One candidate at a time, EAM calculations in LAMMPS 22 Jul 2025 give the maximum zone-centre phonon frequency without LO shift of 13 crystals of two elements until one reaches 371 cm⁻¹, within 8 cm⁻¹. Candidates and their volume per atom, from earlier calculations:

\begin{tabular}{lr}
\hline
candidate & volume per atom (Å³) \\
\hline
TaCu (CsCl type) & 14.5 \\
CoCu5 (C2/m) & 11.7 \\
FePd (R-3m) & 13.3 \\
Fe2Ni (Cmme) & 11.4 \\
NiPd (P4/mmm) & 13.1 \\
FeNi2 (P2/m) & 10.4 \\
PtMo3 (Pm-3n) & 16.0 \\
FeNi4 (C2/m) & 10.6 \\
Fe4Pd3 (R-3m) & 13.2 \\
MgAg2 (cubic Laves) & 19.5 \\
Al3Ag (P4/mmm) & 16.6 \\
Ta3Mo (P4/mmm) & 17.3 \\
W4Mo3 (I4/mmm) & 15.9 \\
\hline
\end{tabular}

In earlier results on crystals of two elements, volumes per atom and maximum zone-centre phonon frequencies without LO shift mostly move in opposite directions: a larger volume per atom, a lower maximum zone-centre phonon frequency without LO shift. That guides the choice.

1. A first run on PtMo3 returns a maximum zone-centre phonon frequency without LO shift of 339 cm⁻¹.
2. Below target, so TaCu is chosen for its smaller volume per atom of 14.5 Å³. It yields 215 cm⁻¹.
3. The result for TaCu moved away from the target, against the rule of thumb. Volume per atom is not all that counts. To bring the value up, the next candidate has a smaller volume per atom: FeNi2 (10.4 Å³). It returns 466 cm⁻¹.
4. Joining the last two results by a straight line points to a volume per atom of roughly 12.0 Å³. CoCu5 lies nearest with 11.7 Å³ and yields 287 cm⁻¹.
5. The last two points suggest, on a straight line, a volume per atom of about 11.1 Å³. With 11.4 Å³, Fe2Ni is the closest remaining choice, giving 372 cm⁻¹.

Done in five runs: this crystal is the one that was looked for.